### Searching films with (110) faces for a wanted electron affinity

This entry records a search among 13 films with (110) faces for an electron affinity of 5.1 eV, within 0.1 eV. I run WC in Quantum ESPRESSO for one candidate at a time. Before these calculations I relaxed the structures with PBE.

The band gap of each candidate is known from earlier calculations:

```
candidate       crystal structure                    film  band gap (eV)
NaLiSi4N6(110)                  –  9 Å, Na at the surface           3.11
AlP(110)              zinc blende                   7.8 Å           1.36
InP(110)              zinc blende                  12.6 Å           0.92
LiCuSi4N6(110)                  –  9 Å, Cu at the surface           2.57
TiO2(110)                I4_1/amd                   4.0 Å           1.85
LiSi2N3(110)                    –  9 Å, Li at the surface           3.60
Y2Si2SO6(110)                   –  11 Å, S at the surface           4.12
LiGaS2(110)                 I-42d                  10.0 Å           2.64
Y2Si2O7(110)                    –  11 Å, O at the surface           4.22
BP(110)               zinc blende                   9.6 Å           0.43
GaN(110)              zinc blende                  11.3 Å           1.36
InN(110)              zinc blende                  10.7 Å           0.39
SiGe(110)             zinc blende         7.9 Å, H-capped           1.19
```

Earlier results for films with (110) faces show that those with a larger band gap mostly have a smaller electron affinity. I use this to guide the choice.

The first run, on GaN(110), gives 4.4 eV. Too low, so I move to a smaller band gap and pick BP(110) (0.43 eV). The result is 5.1 eV. That matches the target of 5.1 eV, so the search ends here after two runs.